The strain along [001] under uniaxial stress at which VMo4Si10 (I4/mmm) reaches the wanted transverse strain

Our aim was to tune the strain along [001] under uniaxial stress until the transverse strain of VMo4Si10 (I4/mmm) came within 0.030 % of −0.162 %. All runs were done in VASP with PBEsol. Our choice was restricted to the settings we could actually run, which were -1.6, -0.8, +0.8 and +1.6 %.

The run at −1.6 % comes out at 0.307 %. Our current value is too high. From physics we expect that a crystal that is stretched in one direction usually shrinks across it. Following that, we chose −0.8 %, and it gave 0.151 %. From a straight line through the last two runs we expect the target at about +0.81 %. The nearest setting is +0.8 %, giving −0.148 %. This meets the target of −0.162 % within the tolerance, which ends the search.